Our aim is a density of 5.57 g/cm³ for ZnTe (zinc blende), within 0.01 g/cm³, by choosing the biaxial strain in the (001) plane. We find the right setting through PBE+D3(BJ) calculations done with CP2K. The settings open to us are limited to -0.8, 0, +0.8 and +1.6 %, so only these can be considered.

We start with 0 % and obtain 5.60 g/cm³. The result is too high. Physics helps with the next choice here: stretching a crystal usually lowers its density. Following this, we move to +0.8 %, which gives 5.56 g/cm³. With this, the target of 5.57 g/cm³ is met within the tolerance, and we stop.